Which of 12 crystals that contain tellurium has a band gap of 3.3 eV, to within 0.1 eV? I answer it with HSE06 in VASP, one candidate after another. For the structures, I rely on relaxations done with r2SCAN before the present calculations.

Each candidate's mean atomic mass, already known beforehand, is in the table below.

```
candidate      structure  mean atomic mass (u)
Zn5TeSe4           I-4m2                    77
Cd6Te5Se            Cmmm                   116
CdCu2SiTe4          Aem2                    97
Y4As2Te3           P-43m                    99
GeSnBiSb3Te8          Pm                   128
Zn3Hg2Te5          I-4m2                   124
Mg5Cd6HgTe6S6       P31m                    81
Cd2HgTe3            Imm2                   135
Mg2TeSe            I-42d                    64
Sn8Pb2Te5Se5          Cm                   120
ZnPb2Te2Se          P3m1                   136
Mg4BeCdTe6            Cm                    82
```

Among crystals that contain tellurium, a higher mean atomic mass mostly goes with a smaller band gap, according to earlier results. That guides which candidate I try.

1. My first calculation is for Mg4BeCdTe6 and gives 3.0 eV.
2. That is too low, so I take a crystal with a lower mean atomic mass next: Zn5TeSe4, whose mean atomic mass is 77 u. It gives 2.1 eV.
3. The value for Zn5TeSe4 moves away from the target, which shows that the mean atomic mass is not the whole story. Since the result lies below the target, I pick Mg2TeSe, whose mean atomic mass is lower at 64 u. It gives 3.2 eV.

This meets the target 3.3 eV within the tolerance, and the search ends with this crystal.